The question for this part of the work was at what biaxial strain in the (0001) plane the minimum optical phonon frequency of HfSiC2 (R3m) comes to 125.06 cm⁻¹, within 1.00 cm⁻¹. We answered it with PBEsol calculations in VASP. The calculations could only be carried out at -2.4, -1.2, 0, +1.2 and +2.4 %, so the answer has to be read from these settings.

The search opened with a run at +1.2 %, which gave 130.91 cm⁻¹. That was higher than wanted, but one run could not show which way to go, so we probed at -1.2 % as well and found 118.15 cm⁻¹. Following a straight line through the previous two results, we expected to meet the target at about +0.1 %. The closest available setting, 0 %, gave 124.64 cm⁻¹. That is close enough to the target of 125.06 cm⁻¹, and no further runs were needed.